For PbTe (rock salt), I want the pressure that puts the minimum direct gap at 0.62 eV, within 0.01 eV. The runs use rev-vdW-DF2 in CP2K. The available settings are 0, 0.5, 1 and 2 GPa, and I have no runs between them.

My first run is at 2 GPa and yields 0.58 eV. The first run uses the setting at one end of the range and gives a value that is too low. Only settings on one side remain, so 1 GPa comes next. It gives 0.62 eV. This result is within the tolerance, which ends the search after two runs.